Among 10 crystals of three elements, a crystal with a Young's modulus of 167.8 GPa (tolerance 5.0 GPa) is sought. Each candidate is calculated separately with SevenNet-0 in SevenNet 0.13.0. Earlier calculations give the following values of mean nearest-neighbour distance for the candidates.

\begin{tabular}{lr}
\hline
candidate & mean nearest-neighbour distance (Å) \\
\hline
CuBiTe2 (R-3m) & 2.9277 \\
CaCuSe2 (P4/mmm) & 2.6037 \\
Pt4Si3Ge3 (Pm) & 2.4398 \\
Mg4CuS5 (I4/mmm) & 2.5384 \\
In2TeSe (P4/mmm) & 3.0644 \\
NiPtSi (half-Heusler) & 2.4029 \\
Cu3Ag3Sn2 (Pm) & 2.7818 \\
LuYO3 (R32) & 2.2193 \\
LiNbO3 (R-3c) & 2.0059 \\
CdGeSe2 (P4/mmm) & 2.8505 \\
\hline
\end{tabular}

Among crystals of three elements, a larger mean nearest-neighbour distance has mostly gone with a lower Young's modulus in earlier results. The next candidate is chosen on this basis.

1. The first candidate is CdGeSe2. Its Young's modulus is 82.0 GPa.
2. The value is too low. Pt4Si3Ge3, with its smaller mean nearest-neighbour distance of 2.4398 Å, is calculated next and yields 52.5 GPa.
3. Pt4Si3Ge3 moves the result in the wrong direction. The rule based on mean nearest-neighbour distance does not hold in this case, and the search is continued. To raise the result, LuYO3 is chosen, whose mean nearest-neighbour distance is smaller (2.2193 Å). Its value is 167.3 GPa.

This crystal meets the criterion, which concludes the search.